Let's find, for TaSO (Pmn2_1), the pressure at which the lattice parameter c is 5.2853 Å, allowing 0.0070 Å either way. The calculations are done with PET-OMat-S in UPET 0.3.1. Our options for the calculation are 0, 1.5, 3 and 6 GPa. Any answer has to be one of these.

At 0 GPa, the first calculation comes out at 5.3670 Å.

With the value too high, and given that pressure usually shortens the lattice parameters, the next setting to try is 3 GPa. It gives 5.2853 Å. Close enough to 5.2853 Å, and the search ends after two runs.